**Screening crystals that contain tin for a target transverse speed of sound**

Among 11 crystals that contain tin, one with a transverse speed of sound of 2.404 km/s, within 0.080 km/s, is sought. Each candidate gets its own PET-MAD-S 1.6+D3(BJ) calculation in UPET 0.3.1.

Each candidate is listed with its mean atomic mass, which is already known.

| candidate | mean atomic mass (u) |
|---|---|
| HfSnS4 (Imma) | 70.91 |
| Ba2TiSnO6 (P4/mmm) | 53.72 |
| GeSnO4 (P-42_1m) | 42.56 |
| Cs2SnF6 (Fm-3m) | 55.39 |
| SnC (zinc blende) | 65.36 |
| ZrHf3Sn4S16 (P2/m) | 67.27 |
| GeSn2N4 (P2_1/m) | 52.30 |
| Ge2SnN4 (P2_1/m) | 45.71 |
| MgSnPbBr6 (P312) | 92.18 |
| Mg2Sn (antifluorite) | 55.77 |
| MgSnO3 (R-3) | 38.20 |

In crystals that contain tin, mean atomic mass is a useful guide, since earlier results mostly pair a higher mean atomic mass with a lower transverse speed of sound.

1. Mg2Sn is calculated first and gives 3.034 km/s.
2. That is too high, so the next candidate should have a higher mean atomic mass: ZrHf3Sn4S16, with 67.27 u, which gives 2.417 km/s.

This is the crystal sought, and the search ends.